The question is this. At what strain along a shortest lattice vector under uniaxial stress does the electron affinity of InTeI (single layer) reach 4.261 eV, within 0.009 eV? We answer it with PBE calculations in GPAW. We can only run the calculations at 0, +0.75, +1.5 and +3 %.

A first calculation at 0 % gives 4.169 eV.

Starting at an extreme setting gave a value that was too low. Only one direction is now open. The next run uses +1.5 % and returns 4.259 eV.

This is within the tolerance, so the search ends.